# Finding a crystal with a set band gap among crystals that contain selenium

We searched 14 crystals that contain selenium for one with a band gap of 0.353 eV (within 0.060 eV). Candidates were calculated one after another with PBE in the unnamed plane-wave code. The table below lists the formation energy of each candidate, taken from earlier calculations.

```
candidate           formation energy (eV/atom)
SnPb4Te2Se3 (R3m)                       -0.469
K3PSe2S2 (Fmm2)                         -0.934
ScBiSeO2 (Cmcm)                         -1.874
Mg4ZnHgSe2S4 (Cm)                       -1.060
ZnCd3Se3S (R3m)                         -0.649
Zn2Cd2Te3Se (R3m)                       -0.491
MnCdSe2 (I4_1/amd)                      -0.416
SiPb3Se (P3m1)                           0.026
Sn4Se7S (R3m)                           -0.336
Cd3Se2S (Immm)                          -0.491
MgZn4HgSe2S4 (Cm)                       -0.756
Cd5TeSe3S (Imm2)                        -0.588
Mg2Zn3Te3Se2 (R3m)                      -0.730
Cd2Hg3Te3Se2 (Cm)                       -0.318
```

The choice followed earlier results for crystals that contain selenium, in which a higher formation energy was mostly accompanied by a smaller band gap.

For Cd3Se2S, the first candidate, the result was 0.000 eV.

The result fell short of the target, so we went to MgZn4HgSe2S4, whose formation energy of -0.756 eV/atom is lower. It gave 0.969 eV.

Following a straight line through the last two points, we aimed for a formation energy of about -0.588 eV/atom. The nearest remaining crystal, Cd5TeSe3S at -0.588 eV/atom, gave 0.402 eV.

This was the crystal we were looking for, so the search ended after three runs.